Determination of the number of layers at which BN (Fmm2) attains a target minimum direct gap

Calculations with non-SCC DFTB+LJ in DFTB+ were used to establish the number of layers at which BN (Fmm2) attained a minimum direct gap of 3.805 eV, with a tolerance of 0.008 eV. Before the properties were calculated, each structure had been relaxed at the rev-vdW-DF2 level. The grid of settings comprised 1, 2, 3 and 5 layers only.

The search began at 1 layer, where the value was 3.939 eV.

The starting run was made at the end of the available range, and its value was too high. Only settings on one side were left, and 2 layers was tried next. It gave 3.841 eV.

The change was in the right direction but insufficient. Continuing to 3 layers gave 3.800 eV.

The result met the target of 3.805 eV within the tolerance, so no further runs were made.